# Picking a crystal by its elastic constant C44 from crystals that contain indium

Here the search runs over crystals, not settings: 12 crystals that contain indium, each calculated in turn with SevenNet-0 in SevenNet 0.13.0, until one has an elastic constant C44 of 26.79 GPa within 2.00 GPa.

Here is the mean nearest-neighbour distance of each candidate, as found in earlier calculations.

| candidate | structure | mean nearest-neighbour distance (Å) |
|---|---|---|
| GaIn4Sb3As2 | I-4m2 | 2.73 |
| InCu4Au | F-43m | 2.62 |
| AlGa2In2As5 | R3m | 2.52 |
| In7Au4Sb | R3m | 2.89 |
| InAuPdSn | P3m1 | 2.77 |
| In4CdSb4S | R3m | 2.77 |
| InCu4Ag | F-43m | 2.62 |
| InPt3 | Cu3Au type | 2.87 |
| La6ZnInC2 | P4/mmm | 2.82 |
| AlGaIn2Sb4 | P3m1 | 2.76 |
| AlInGeSnO6 | R3 | 1.99 |
| AlInO3 | R3c | 1.95 |

For crystals that contain indium, earlier results suggest that the elastic constant C44 is mostly lower when the mean nearest-neighbour distance is larger. We let this guide the search. The first candidate is InAuPdSn, with an elastic constant C44 of 17.09 GPa. This lies below the target. A crystal with a smaller mean nearest-neighbour distance comes next, namely InCu4Au (2.62 Å), and the result is 27.02 GPa. InCu4Au meets the target with 27.02 GPa, after two runs.